## A search over biaxial strain in the (001) plane for the wanted volume per atom of W2Si3C5 (I-4m2)

Take W2Si3C5 (I-4m2). We change its biaxial strain in the (001) plane until the volume per atom is 11.099 Å³, within 0.020 Å³. The calculations are PBEsol, done in VASP. The catch is that runs exist for -3, -2, -1 and 0 % and for nothing in between.

At 0 %, the first run gives 11.359 Å³. The value came out too high. What we know is that stretching a crystal usually gives it more volume. So −2 % is the sensible next step. It gives 11.112 Å³. That is close enough to the target. The search took two runs.